Here we search among 11 crystals of three elements for a minimum direct gap of 9.4 eV. A result within 0.2 eV counts as a match. We calculate the candidates one after another with GLLB-SC in GPAW. The crystal structures used here were relaxed beforehand with a different method, PBE+D3(BJ). To guide the search, we can use the mean atomic mass, which is known for all candidates. Here it is:

```
candidate  structure  mean atomic mass (u)
ZrSnS4          P3m1                  56.4
ScTaCl8           P2                  51.0
AlIO            Pmmn                  56.6
Mo2Te3Se        P3m1                 108.9
ZnPbI4          P3m1                 130.0
BeBrCl          Pbam                  41.5
In2SeS           R3m                  85.2
Ga3Te2Se          Cm                  90.6
MgZnBr4         C2/m                  68.2
Pd3P2S8        P-3m1                  49.1
Bi2Te2Se         R3m                 150.4
```

Among crystals of three elements, a higher mean atomic mass mostly goes together with a smaller minimum direct gap, as earlier results show. This gives us a useful hint for choosing the next candidate.

We start with Bi2Te2Se, whose minimum direct gap comes out as 0.9 eV. Too low. So the next pick has a lower mean atomic mass. BeBrCl, with 41.5 u, gives 9.3 eV. We can stop here: this crystal meets the target of 9.4 eV.